Matching a target effective electron mass within crystals of space group R3m

This search goes through 14 crystals of space group R3m to find one with an effective electron mass of 0.385 mₑ, within 0.030 mₑ. The effective electron mass is calculated for one candidate at a time, using PBEsol in VASP 6.6.1.

Earlier calculations give the band gap for each candidate:

```
candidate,band gap (eV)
Ge2TeSe,0.41
In4CdP4S,0.46
AlGaIn2N4,0.32
ScH3C3O6,3.43
Si3SnO8,3.21
Na2Li2TeO,0.96
AlB4P4N,0.96
ZnTe,1.25
Si3CO8,5.07
MgScZnAl3O8,3.95
Na2Li2SeS,2.60
LaSbO3,3.43
Al3Ga2N5,2.83
AlGa4N5,2.02
```

To choose among the candidates, we lean on earlier results for crystals of space group R3m. In those, a larger band gap mostly came with a larger effective electron mass.

1. The first candidate is AlGaIn2N4, and its effective electron mass comes out as 0.067 mₑ.
2. Since that falls short, we go for a larger band gap. AlGa4N5, with a band gap of 2.02 eV, gives 0.186 mₑ.
3. A straight line through the last two results puts the target at a band gap of about 4.86 eV. Of the candidates left, Si3CO8 comes nearest (5.07 eV), and it gives 0.603 mₑ.
4. The result is above the target, so we move to a smaller band gap and try MgScZnAl3O8, at 3.95 eV. It gives 0.378 mₑ.

This crystal meets the target of 0.385 mₑ within the tolerance, and the search ends.